I am searching for the share of Li replaced by Na that brings the volume per atom of LiCl (rock salt) to 18.8 Å³, within 0.3 Å³. Each run is a PET-OMAD-S calculation in UPET 0.3.1. I can only run the calculations at 0, 25, 50, 75 and 100 %.

Run 1 at 25 %: 17.9 Å³. Below target. One run is not enough to choose a direction, so next is 50 %, giving 19.4 Å³. No setting hits the target. 25 % and 50 % are neighbours, and 18.8 Å³ lies between their results, but neither is within tolerance. The closest is 50 % with 19.4 Å³. A straight line between the two reaches 18.8 Å³ at about 40 %.